Using r2SCAN+D4 in VASP, we search for the biaxial strain in the (0001) plane at which AlN (wurtzite) has a mean nearest-neighbour distance of 1.868 Å, to within 0.002 Å. Calculations are available only at -1.2, 0, +1.2 and +2.4 %.

A first run at 0 % returns 1.882 Å. It is known that stretching a crystal usually moves its atoms apart. As the result was too high, the search moved to −1.2 % and obtained 1.868 Å. This result lies within the tolerance, which ends the search after two runs.